# Finding a crystal with a given minimum direct gap among crystals that contain sulfur

This example searches among 10 crystals that contain sulfur. The goal is a minimum direct gap of 3.48 eV, within 0.05 eV. Each run calculates one candidate with DSH in VASP 6.6.1. The atomic positions and cells had already been relaxed with r2SCAN.

Each candidate comes with a known mean atomic mass, shown in the table.

```
candidate,mean atomic mass (u)
CdSO4 (Cmcm),34.74
ZnS (P6_3mc),48.72
AgHgSI (Pmma),116.86
Y2Si2S7 (C2/m),41.67
Al2Cu2TeS3 (C2),50.60
Y2S3 (P-3m1),54.80
AlAgS2 (P6_3/mmc),49.74
CdS (wurtzite),72.23
AlAgS2 (R-3m),49.74
La2S3 (P-3m1),74.80
```

To choose, we look at earlier results for crystals that contain sulfur. There, a smaller minimum direct gap mostly goes with a higher mean atomic mass. Start with Al2Cu2TeS3. Its minimum direct gap is 2.94 eV. The value is below the target. The next candidate should have a lower mean atomic mass. We take Y2Si2S7, whose mean atomic mass is 41.67 u. The result is 3.49 eV. With 3.49 eV, Y2Si2S7 meets the target. The search is over after two runs.